# Density of GaInTeSe (Ima2) as a function of biaxial strain in the (001) plane

Calculations with r2SCAN in VASP 6.6.1 locate the biaxial strain in the (001) plane that brings the density of GaInTeSe (Ima2) to 5.57 g/cm³, within 0.01 g/cm³. Values exist only at -0.75, 0, +0.75 and +1.5 %, with no intermediate settings.

Run one, at 0 %, gives 5.68 g/cm³. With the current value too high, the search moves to +0.75 %, because stretching a crystal usually lowers its density. This setting gives 5.63 g/cm³. By a straight line through the two latest runs, the target lies at about +1.65 %, so +1.5 % is next, giving 5.58 g/cm³. The result matches the target of 5.57 g/cm³ within the tolerance, so the search ends after three runs.